**The volume per atom of Al5AgWMo (P4/mmm) as a function of biaxial strain in the (100) plane**

The aim of this series is to determine at which biaxial strain in the (100) plane the volume per atom of Al5AgWMo (P4/mmm) reaches 15.809 Å³, within 0.020 Å³. Calculations with PET-MAD-S 1.6 in UPET are used to answer this. Runs are possible at 0, +1.2, +2.4 and +3.6 % and at no other settings.

The initial run was made at 0 % and produced 15.314 Å³. Because stretching a crystal usually gives it more volume, a value that is too low indicates which side of the range to pursue. The run at +2.4 % was chosen on that basis and yields 15.664 Å³. On a straight-line estimate through the last two results, the target lies at about +3.4 %. The next run was therefore made at +3.6 %, the nearest possible setting, and gave 15.813 Å³. This lies within the tolerance of the target, and the search is concluded after three runs.